We now use LAMMPS and rigid-ion Morse to find out at what biaxial strain in the (0001) plane the volume per atom of MnCoSn2O6 (R3) comes to 11.33 Å³, allowing a tolerance of 0.03 Å³. Each calculation has to use one of the settings listed here: -3.6, -2.4, -1.2 and 0 %.

A first run at 0 % returns 11.70 Å³. With the value currently too high, we can use the fact that stretching a crystal usually gives it more volume. This points us to -1.2 %, which gives 11.52 Å³. A linear estimate from the last two runs points to about -2.5 %. The nearest setting we can use is -2.4 %, and it gives 11.34 Å³. The result is close enough to the target value of 11.33 Å³, so no further runs are needed.